# Search of crystals of four elements for a wanted band gap

It was to be found which of 9 crystals of four elements reaches a band gap of 1.3 eV, within 0.1 eV. For this, the candidates were calculated one at a time with RPBE, using GPAW 26.7.0. The calculations were done on structures that had previously been relaxed with PBE.

The mean atomic mass is already known for every candidate and is listed below:

| candidate | structure | mean atomic mass (u) |
|---|---|---|
| Ni3PtSi3Ge | Pm | 66.0 |
| CuRu2P2I2 | F-43m | 83.1 |
| CaHf2PbO6 | I-42m | 70.0 |
| AlGaInN3 | Cm | 42.3 |
| Li2TaNbO6 | C2 | 38.4 |
| NbCo2NiSi2 | Pmn2_1 | 54.3 |
| ZnGa4CdO8 | C2/m | 41.8 |
| Al3Ga2BN6 | P3m1 | 26.3 |
| In3Ge2BiSe8 | C222 | 95.0 |

For crystals of four elements, a higher mean atomic mass has been found in earlier results to go mostly with a smaller band gap. The choice was guided by this.

The first calculation was done for NbCo2NiSi2 and gave a band gap of 0.0 eV. To bring the result up, Li2TaNbO6 was taken next, as its mean atomic mass of 38.4 u is lower. It gave 3.8 eV. From a straight line through the last two results, a mean atomic mass of about 48.9 u would be needed. AlGaInN3, with 42.3 u, is the closest of those left and gave 1.3 eV. This lies within the tolerance, and the search was stopped after three runs, with this crystal as the result.